Which of 9 crystals of space group Fm-3m has a density of 12.816 g/cm³, within 0.200 g/cm³? To find out, we calculate the density with SOGGA in VASP 6.6.1, one candidate at a time. For each candidate we already know the mean atomic mass, as the following table shows.

| candidate | mean atomic mass (u) |
|---|---|
| Ba2LuRuO6 | 64.67 |
| Zr6AlSnC2 | 71.71 |
| WMo3 | 117.92 |
| V3W | 84.17 |
| Ti6AlSnC2 | 45.69 |
| Nb3Ru | 94.95 |
| Ta3W | 181.67 |
| TaNb3 | 114.92 |
| Nb3W | 115.64 |

Among crystals of space group Fm-3m, earlier results show that the density is mostly higher when the mean atomic mass is higher. This guided which candidate we tried.

The calculation for Nb3Ru, the first candidate, gives 9.792 g/cm³.

Since we are below the target, we look for a higher mean atomic mass. For WMo3 it is 117.92 u, and the result is 12.754 g/cm³.

This crystal is therefore the one we set out to find, with 12.816 g/cm³ as the target, and no further candidates needed checking.